## Finding a suitable minimum direct gap among crystals that contain phosphorus

Among 9 crystals that contain phosphorus, we search for one whose minimum direct gap equals 1.22 eV to within 0.03 eV. Each candidate is calculated in turn with PBEsol+D3 in GPAW. Structural relaxation had been carried out beforehand with PBEsol, and these structures were used without change. For every candidate, the mean atomic mass is known in advance and is given in the following table.

| candidate | mean atomic mass (u) |
|---|---|
| Ga3InP4 (P-4m2) | 56.0 |
| Al3Sb2P (Imm2) | 59.2 |
| AlGa7P8 (P-4m2) | 47.7 |
| K4ZnP2 (R-3m) | 40.5 |
| ZnP2 (P4_32_12) | 42.4 |
| ZnSnP2 (I-42d) | 61.5 |
| BP (zinc blende) | 20.9 |
| Ga2AsP (P3m1) | 61.3 |
| Al2InAsP2 (P3m1) | 50.9 |

The choice of candidates is guided by earlier results for crystals that contain phosphorus, in which a higher mean atomic mass usually came with a smaller minimum direct gap.

We begin with Al2InAsP2, for which the calculation gives 1.61 eV. Since the value is too high, we move to a crystal with a higher mean atomic mass, namely Al3Sb2P at 59.2 u. Its result is 0.79 eV. A linear estimate from the last two results suggests a mean atomic mass near 54.8 u. The closest remaining candidate is Ga3InP4, with 56.0 u, which yields 1.34 eV. The search can be summarised briefly. Its guiding rule and the values found so far indicate a mean atomic mass between 56.0 u and 59.2 u for the wanted crystal. No candidate left to try has a value in that window, and so the search concludes without a result. Across the three runs, the value nearest the mark was 1.34 eV, obtained for Ga3InP4.